### Matching a desired density among crystals that contain gold

This search aims to find which of 16 crystals that contain gold reaches a density of 14.5 g/cm³, to within 0.3 g/cm³. The calculations use SevenNet-l3i5 in SevenNet, one crystal after another. The mean atomic mass of all candidates is already available and is shown below.

| candidate | mean atomic mass (u) |
|---|---|
| In3Ni2Au2Sn3 (P3m1) | 121 |
| In4Au (I4/mmm) | 131 |
| ZnAu2GeSe2S2 (Fmm2) | 94 |
| Li2AuCl3 (P-3m1) | 53 |
| In2AuSb2 (P-3m1) | 134 |
| MgZn2Au3 (P-3m1) | 124 |
| Cu5Au3O4 (C2) | 81 |
| CuAu3 (Cu3Au type) | 164 |
| InAu2 (P6_3/mmc) | 170 |
| Li2GaAu (F-43m) | 70 |
| AuBiO3 (Ama2) | 91 |
| Au12Sn3Sb (Fmm2) | 178 |
| AuSn2Sb2 (C222) | 136 |
| AlAuSb4O12 (P2/m) | 50 |
| Cu6AuSn (P4/mmm) | 87 |
| BaAu2PbO4 (C2/m) | 100 |

The choice is guided by a trend seen in earlier results for crystals that contain gold: those with a higher mean atomic mass mostly have a higher density as well. The calculation begins with In3Ni2Au2Sn3 and returns 9.3 g/cm³. The result falls short, which calls for a crystal with a higher mean atomic mass. The choice falls on InAu2, at 170 u, and the calculation gives 14.3 g/cm³. This is within the tolerance of the target value, so this crystal is the answer.